At which pressure does the minimum optical phonon frequency of HfAlPd2 (Heusler) come to 112.7 cm⁻¹, within 1.0 cm⁻¹? This is determined by calculations with PET-OMAD-S in UPET 0.3.1. The search is confined to 0, 4, 8 and 16 GPa, since runs are possible at these settings only.

At 0 GPa, the first calculation yields 84.0 cm⁻¹.
Setting 4 GPa was chosen next. The first run, at the end of the available range, had given a value below the target, which leaves only settings on one side. The run with 4 GPa gives 92.3 cm⁻¹.
By a linear estimate the target lies at about 13.8 GPa. The nearest setting, 16 GPa, is run next and gives 113.2 cm⁻¹.
This agrees with the target within tolerance, which ends the search.